The task: find the strain along [010] under uniaxial stress at which HfSiO4 (Fmmm) has a volume per atom of 23.312 Å³, within 0.006 Å³. We calculate with r2SCAN in VASP. We restrict the search to -2.4, -1.6, -0.8 and 0 %, since these are the only settings at which a run is possible.

A first calculation at -2.4 % gives 23.227 Å³.

The value so far is too low. Since stretching a crystal usually gives it more volume, we move to -0.8 %, which gives 23.311 Å³. The result matches 23.312 Å³ within the tolerance, which ends the search.